The task: find the biaxial strain in the (010) plane at which the mean nearest-neighbour distance of PtIrGe2 (Pmc2_1) comes to 2.478 Å, within 0.001 Å. The runs use PBE in GPAW. For this search, the available settings are -3.6, -2.4, -1.2 and 0 %. Values in between cannot be calculated.

The first run, at 0 %, gives 2.490 Å.

Here the result is too high. It is known that stretching a crystal usually moves its atoms apart. Following this, we try -2.4 %. It yields 2.478 Å. The result matches 2.478 Å within the tolerance. We stop here.